Calculations with PET-OMat-S in UPET 0.3.1 are used, one candidate at a time, to find which of 12 crystals of the CsCl type has a maximum zone-centre phonon frequency without LO shift of 138.4 cm⁻¹ to within 4.0 cm⁻¹.

The following table gives the known mean atomic mass of every candidate.

```
candidate  mean atomic mass (u)
BaZn                        101
ZnCu                         64
MnRu                         78
MnZn                         60
InRh                        109
MnPt                        125
YRh                          96
MnNi                         57
ZrZn                         78
GdCu                        110
LaAl                         83
TaNb                        137
```

Earlier results for crystals of the CsCl type show that those with a higher mean atomic mass mostly have a lower maximum zone-centre phonon frequency without LO shift. This guides the choice among the candidates.

1. With ZrZn as the first candidate, the result is 172.3 cm⁻¹.
2. With the value too high, YRh follows, having a higher mean atomic mass of 96 u. It gives 136.1 cm⁻¹.

Since the result is close enough to the target of 138.4 cm⁻¹, this is the crystal sought, found after two runs.